# Search among crystals that contain magnesium for a given band gap

One candidate at a time, the band gap of 10 crystals that contain magnesium is calculated with PBE0 in VASP 6.6.1 until one lies within 0.10 eV of 3.33 eV. Relaxation of the crystal structures had been done beforehand with PBEsol. For every candidate, the known mean atomic mass is given in the following table.

```
candidate            mean atomic mass (u)
Mg2TiSiO6 (R3)                         22
Mg3ZnO4 (Pm-3m)                        25
MgS (zinc blende)                      28
Mg2HfTiO6 (P4mm)                       37
MgZnCd2Se4 (P3m1)                      79
MgAl2Se2S2 (I4_1md)                    43
Mg3Cd3As4 (P-42m)                      71
Mg4SiPbO8 (F-43m)                      33
MgO (zinc blende)                      20
Mg2Cd2SeS3 (P3m1)                      56
```

Guiding the choice is a trend seen in earlier results for crystals that contain magnesium, where a higher mean atomic mass mostly goes with a smaller band gap.

First in line is Mg3Cd3As4, whose band gap is 1.16 eV. Too low. Next comes MgAl2Se2S2, whose mean atomic mass is lower, at 43 u, and its result is 3.35 eV. That value lies close enough to 3.33 eV, and this crystal ends the search after two runs.